Finding the strain along [1-100] under uniaxial stress at which GdScTe2 (R-3m) reaches a given uniaxial stress

At what strain along [1-100] under uniaxial stress does the uniaxial stress of GdScTe2 (R-3m) reach -0.637 GPa, to within 0.070 GPa? We answer this with calculations using PBEsol in VASP. In this exercise the calculations can be carried out only at the settings -1.6, -0.8, +0.8 and +1.6 %, so the answer must be chosen from among these values.

Starting at +1.6 %, we find 0.656 GPa. At this stage the value is too high. It is known that more stretching needs more tensile stress, and so the setting +0.8 % should bring the value closer to the target. The run gives 0.324 GPa. Drawing a straight line through the last two results, we expect the target near -1.52 %. We therefore run at -1.6 %, the closest setting available, and obtain -0.675 GPa. The result lies within the tolerance, and the search for -0.637 GPa is complete after three runs.